## Tuning the uniaxial stress of CaCN2 (R-3m) through the strain along [11-20] under uniaxial stress

At which strain along [11-20] under uniaxial stress does the uniaxial stress of CaCN2 (R-3m) come to 1.8 GPa, within 0.2 GPa? This is answered with calculations using PBE in VASP. The choice is limited to -2.4, -1.2, +1.2 and +2.4 %, because runs were possible only at these settings.

At −1.2 %, the first calculation gives −0.9 GPa. Up to this point the value was too low. It is known that more stretching needs more tensile stress, so the search moved to +2.4 % and obtained 1.7 GPa. The result lies close enough to 1.8 GPa to count as a match, and the search stopped here.